The task is to find, among 9 crystals of three elements, one whose maximum zone-centre phonon frequency without LO shift is 600 cm⁻¹ to within 20 cm⁻¹. Each candidate is calculated in turn with r2SCAN in the unnamed plane-wave code. The table below lists the mean nearest-neighbour distance for each candidate, taken from earlier calculations.

<table>
<tr><th>candidate</th><th>structure</th><th>mean nearest-neighbour distance (Å)</th></tr>
<tr><td>MgCdTe2</td><td>P3m1</td><td>2.8123</td></tr>
<tr><td>Ta3Mo3N4</td><td>P4mm</td><td>2.1728</td></tr>
<tr><td>HfNbC2</td><td>R-3m</td><td>2.2670</td></tr>
<tr><td>YVO4</td><td>I4_1/a</td><td>1.8272</td></tr>
<tr><td>Zn2HgS3</td><td>I2_12_12_1</td><td>2.4103</td></tr>
<tr><td>BiFeO3</td><td>R3c</td><td>2.0111</td></tr>
<tr><td>LiReO4</td><td>Fd-3m</td><td>1.7780</td></tr>
<tr><td>Hg5Te2Se3</td><td>R3m</td><td>2.7071</td></tr>
<tr><td>K2GeAs2</td><td>Ibam</td><td>2.8401</td></tr>
</table>

We can be guided by a trend seen before in crystals of three elements: those with a larger mean nearest-neighbour distance mostly have a lower maximum zone-centre phonon frequency without LO shift. The first candidate is LiReO4, and its maximum zone-centre phonon frequency without LO shift comes out as 1019 cm⁻¹. The result is above the target. The next candidate should have a larger mean nearest-neighbour distance, so we take Zn2HgS3 (2.4103 Å) and obtain 336 cm⁻¹. Drawing a straight line through the last two points, we expect the target near a mean nearest-neighbour distance of 2.1659 Å. The closest remaining candidate is Ta3Mo3N4, at 2.1728 Å, which yields 613 cm⁻¹. This is the crystal we were looking for, so the search ends after three runs.